### The thickness of a film with (11-20) faces required for a prescribed density of states near the Fermi level in CaAlSi (P-6m2)

Using CP2K 2026.2 at the PBEsol level, I search for the thickness of a film with (11-20) faces that brings the density of states near the Fermi level of CaAlSi (P-6m2) to 0.553 states/eV per atom, with a tolerance of 0.005 states/eV per atom. Calculations were feasible at 4.2, 6.3, 8.4 and 10.5 Å and at no other setting.

The initial run at 4.2 Å gives a value of 1.159 states/eV per atom. My first result, obtained at one limit of the settings, exceeded the target. With only one direction left to explore, I ran 6.3 Å next and obtained 0.553 states/eV per atom. The result agrees with 0.553 states/eV per atom within the tolerance, which concluded the search. In total I made two runs.